For WMo3Te8 (Pm), the share of Te replaced by S that gives a volume per atom of 24.43 Å³, within 0.30 Å³, is sought with PBE+D3(BJ) calculations in VASP. Available settings for runs: 0, 12.5, 87.5 and 100 %, and none in between.

A first calculation at 87.5 % yields 18.52 Å³. This is below the target. To find the direction, a second run follows at 100 %, giving 17.55 Å³. On a straight line through the last two points, the target lies at about 11 %. A run at the nearest setting, 12.5 %, gives 23.56 Å³. Not far enough yet. Continuing to 0 % gives 24.35 Å³. This is within tolerance of the target, 24.43 Å³, and the search ends after four runs.